## Finding a wanted volume per atom among crystals of space group Pa-3

Which of 14 crystals of space group Pa-3 has a volume per atom of 17.8 Å³, within 0.5 Å³? Each candidate is calculated in turn. The calculations use PBE in the unnamed code.

Known values of the mean atomic mass for the candidates are these.

| candidate | mean atomic mass (u) |
|---|---|
| FeS2 | 40.0 |
| BeTe2 | 88.1 |
| GaP2 | 43.9 |
| SnO2 | 50.2 |
| PtSb2 | 146.2 |
| RuS2 | 55.1 |
| BeSe2 | 55.7 |
| As | 74.9 |
| PtAs2 | 115.0 |
| MgO2 | 18.8 |
| GaAs | 72.3 |
| MgTe2 | 93.2 |
| InC2 | 46.3 |
| MgF2 | 20.8 |

The candidates are crystals of space group Pa-3. For such crystals of space group Pa-3, earlier results link a higher mean atomic mass with a larger volume per atom in most cases. The choice relies on this link.

The opening candidate is InC2, with a result of 14.3 Å³. The result is too low. Next comes GaAs, with a higher mean atomic mass of 72.3 u. Its value is 21.9 Å³. Drawn straight through the last two results, the line meets the target near 58.3 u in mean atomic mass. BeSe2 comes nearest of the rest, at 55.7 u. The value is 17.5 Å³. That is the crystal looked for. No further candidates are needed.